Our question is simple to state: what biaxial strain in the (0001) plane brings the band gap of SnS2 (CdI2 type) to 1.30 eV, to within 0.01 eV? Calculations with PBE+D3(BJ) in Quantum ESPRESSO will tell us. Runs are available at -1, -0.5, 0, +0.5 and +1 % and at no other settings.

To begin, we try +1 %. The result is 1.08 eV. The value from the first run, made at the end of the range, is too low. The remaining settings all lie on one side, so 0 % comes next. It yields 1.19 eV.

A straight line through the last two runs reaches the target at about -1.00 %. The nearest available setting is -1 %, which gives 1.30 eV. We are now close enough to the target of 1.30 eV, and the search is complete after three runs.